Here we search for the biaxial strain in the (100) plane that gives Sr2CuBr2O2 (I4/mmm) a density of 5.332 g/cm³, within 0.020 g/cm³, using PBE+D3(BJ) in GPAW 26.7.0. The choice is limited to -2.4, -1.2, 0, +1.2 and +2.4 %, the only settings at which runs can be made.

A first run at 0 % gives 5.245 g/cm³. The value is too low. Since stretching a crystal usually lowers its density, the next setting to try is -1.2 %, which gives 5.333 g/cm³. The result is within the tolerance, so no more runs are needed. The search took two runs. Between the runs, exactly 5.332 g/cm³ would lie at about -1.19 %, by interpolation.